**Searching films with (100) faces for a wanted ionisation energy**

Which of 13 films with (100) faces has an ionisation energy of 7.19 eV, within 0.10 eV? To find out, we run PBE calculations in VASP 6.6.1, one candidate per run. Just so it's clear where the structures come from, they had been relaxed with PBEsol beforehand, not with the method used for these values. Earlier calculations have the band gap for all the candidates, listed below.

```
candidate,crystal structure,film,band gap (eV)
Al6SbAs2P3(100),C2,18.0 Å,0.789
AlGa2Sb2As(100),Imm2,8.5 Å,0.514
ZrTiO4(100),Pmn2_1,5.8 Å,4.097
Ga2O3(100),C2/m,17.9 Å,2.245
MgZn4S5(100),I-4,8.6 Å,1.774
ZrHfO4(100),I-4m2,8.0 Å,3.984
Hf2Ti2SO7(100),–,"8 Å, S at the surface",2.855
GaIn2As3(100),I-4m2,6.3 Å,0.260
GaInO3(100),C2/m,19.1 Å,1.818
NbAlO4(100),C2/m,5.8 Å,3.708
HfO2(100),–,"7 Å, O at the surface",3.721
LaNbSi2O8(100),I-4m2,6.9 Å,2.658
Si5C(100),Imm2,3.5 Å,0.867
```

Earlier results for films with (100) faces show that those with a larger band gap mostly have a higher ionisation energy, so we use that to choose.

The first candidate is Al6SbAs2P3(100), and it gives 5.25 eV.

This undershoots. The search turns to NbAlO4(100), whose band gap is larger at 3.708 eV. The result is 7.54 eV.

Taking a straight line through the last two results, the target lands at a band gap near 3.262 eV, so we try Hf2Ti2SO7(100), at 2.855 eV, and get 7.28 eV.

This is the crystal that meets 7.19 eV, and we stop.